Which strain along [110] under uniaxial stress brings the mean nearest-neighbour distance of NiAs2 (fluorite) to a set value?

For NiAs2 (fluorite), find the strain along [110] under uniaxial stress that gives a mean nearest-neighbour distance of 2.5499 Å, to within 0.0007 Å. You compute each setting with MACE-MPA-0 in MACE 0.3.16. For this task, you pick your runs from 0, +0.5, +1 and +1.5 % and from nothing else.

At 0 %, the first calculation yields 2.5551 Å.

The first value is too high, and the setting behind it already lies at the edge of the range. The remaining candidates all lie on one side, and +0.5 % comes next. It yields 2.5503 Å.

This lies within the tolerance, so the search stops.